The task is to find a density of states near the Fermi level of 0.233 states/eV per atom, within 0.020 states/eV per atom, among 10 crystals that contain nitrogen. Candidates are calculated one at a time using LDA in GPAW. Known values of the mean nearest-neighbour distance, from earlier calculations, are as follows:

\begin{tabular}{lr}
\hline
candidate & mean nearest-neighbour distance (Å) \\
\hline
Ti2N (I4\_1/amd) & 2.02 \\
WN (WC type) & 2.16 \\
WN (rock salt) & 2.14 \\
ScTaN2 (P6\_3/mmc) & 2.17 \\
W2N (R-3m) & 2.13 \\
Mn6NiIrN2 (P4/mmm) & 1.97 \\
W2MoN3 (P-6m2) & 2.14 \\
TiMoN2 (P-6m2) & 2.11 \\
Hf2CN (R-3m) & 2.26 \\
HfWN2 (P-6m2) & 2.17 \\
\hline
\end{tabular}

For crystals that contain nitrogen, earlier results link a larger mean nearest-neighbour distance to a lower density of states near the Fermi level in most cases. Candidates are picked with this in mind.

The first result, for WN (rock salt), is 0.607 states/eV per atom.

This is too high, so the next candidate has a larger mean nearest-neighbour distance: Hf2CN, with 2.26 Å. It gives 0.223 states/eV per atom.

With this, the crystal that was looked for is found.